The strain along [001] under uniaxial stress is varied until the calculated transverse strain of Nb3Sb (Pm-3n) comes within 0.070 % of 0.557 %. All runs use PET-OMat-S in UPET 0.3.1. Results may be obtained at -2, -1, +1 and +2 %, but not at intermediate or other settings.

The initial run is made at -1 % and gives 0.349 %. At this stage the result was too low. It is known that a crystal that is stretched in one direction usually shrinks across it. Accordingly, the search moved to -2 %, where the calculated value was 0.704 %. For -2 % the result was 0.704 %, the closest obtained to the target of 0.557 %. It nevertheless lies outside the tolerance, as does the result for the other neighbouring setting, and no setting between -2 % and -1 % is available. Linear interpolation between them gives about -1.6 %.